Which of 9 crystals of space group P3m1 has a minimum direct gap of 0.793 eV, within 0.020 eV? We calculated the minimum direct gap with revPBE in GPAW, one candidate at a time. Structural relaxation had been carried out beforehand using PBE+D3(BJ).

The mean atomic mass of each candidate is already known and is listed below.

```
candidate   mean atomic mass (u)
HfSnSe3S                   94.36
W4TeSe7                   117.98
Mo2TeS3                    69.28
ZrSn2Se3S3                 73.53
HfSn2Se3S3                 83.22
WMoTeS3                    83.93
TiSn2Se3S3                 68.71
GeSn2Se3S3                 71.46
W2TeS3                     98.58
```

Earlier results for crystals of space group P3m1 show that those with a higher mean atomic mass mostly have a larger minimum direct gap. This trend was used to guide the choice among the candidates.

The search started with W2TeS3, whose minimum direct gap comes out as 1.076 eV.

Since the result is too high, WMoTeS3, whose mean atomic mass is lower at 83.93 u, was calculated next, giving 0.803 eV.

This crystal thus satisfies the target of 0.793 eV within the tolerance and is the one sought.